The question is which biaxial strain in the (0001) plane gives Al5InSb6 (P31m) a mean nearest-neighbour distance of 2.6467 Å, within 0.0030 Å. Runs at several settings with LDA in VASP answer it. For reference, the available settings are -2, -1, 0, +1 and +2 %, and no others.

At 0 %, the first calculation yields 2.6613 Å. It is known that stretching a crystal usually moves its atoms apart. With the current value too high, the next setting to try is −2 %, which yields 2.6305 Å. A linear estimate based on the two most recent runs points to about −0.9 %. Running at the nearest setting, −1 %, gives 2.6456 Å. The value is now close enough to 2.6467 Å, and the search ends after three runs.